At what strain along [001] under uniaxial stress does the transverse strain of CsSnI3 (cubic perovskite) come to -0.21 % (within 0.04 %)? To find out, we ran SevenNet-l3i5 calculations in SevenNet. Only a fixed set of settings is available for runs, namely -2, -1, +1 and +2 %.

The first run, at -1 %, gives 0.20 %. We know that a crystal that is stretched in one direction usually shrinks across it. With the current value too high, that points toward +1 %, which comes out at -0.20 %. This falls inside the tolerance, so the search is finished.